The task is to find the pressure at which WS3 (P-42_1m) has a density of 4.030 g/cm³, to within 0.030 g/cm³, using calculations with PBE+D3(BJ) in VASP. You are limited to the settings 0, 0.5, 1 and 2 GPa, and no runs can be made at values in between.

As a starting point we take 0 GPa, and the result is 3.869 g/cm³. Since the value is too low and pressure raises the density, there is no need to test settings on the other side. The next run, at 1 GPa, produces 4.191 g/cm³. A straight line through the last two runs reaches the target at about 0.50 GPa. The nearest available setting is 0.5 GPa, and it gives 4.046 g/cm³. Since the value now falls within the tolerance, no further runs are needed, and the search finishes after three runs.

The table below lists every run described above, in the order in which it was carried out.

| pressure (GPa) | density (g/cm³) |
|---|---|
| 0 | 3.869 |
| 1 | 4.191 |
| 0.5 | 4.046 |